Goal for Sc5InN6 (P2/m): find the strain along [010] under uniaxial stress that gives a volume per atom of 11.94 Å³, to within 0.01 Å³. Runs are done in VASP at the PBE level. Runs can be done only at -1, 0, +1 and +2 %.

At 0 % the result is 11.79 Å³.

So far the value is too low. Known from physics: stretching a crystal usually gives it more volume. Next run uses +2 % and gives 11.93 Å³.

Target reached, and the search ends after two runs.